Among 12 crystals of space group Cmcm that contain palladium, one with a formation energy of -0.41 eV/atom, within 0.05 eV/atom, was sought. Each candidate was calculated in turn with PBE+U in VASP 6.6.1. The candidates, with their volume per atom from earlier calculations, were as follows.

```
candidate    volume per atom (Å³)
Gd3Pd2Si3                   20.25
K3NiPdO4                    17.76
Rb3CoPdO4                   19.38
Rb3VPdO4                    20.32
Rb3FePdO4                   20.39
Sr2Gd2Pd5P5                 19.54
EuIn4Pd                     25.07
K3MnPdO4                    18.36
EuZn2In2Pd                  22.35
Gd3Pd2SiAs2                 21.09
EuCd4Pd                     24.73
K3CoPdO4                    17.77
```

Previous results for crystals of space group Cmcm that contain palladium indicated that the formation energy mostly rose with the volume per atom, those with a larger volume per atom having a higher formation energy. The search followed this.

1. The search began with K3NiPdO4, which gave -1.34 eV/atom.
2. Too low, so the search moved to a larger volume per atom, choosing EuZn2In2Pd at 22.35 Å³. It gave -0.39 eV/atom.

This crystal met the target within the tolerance, so the search ended here.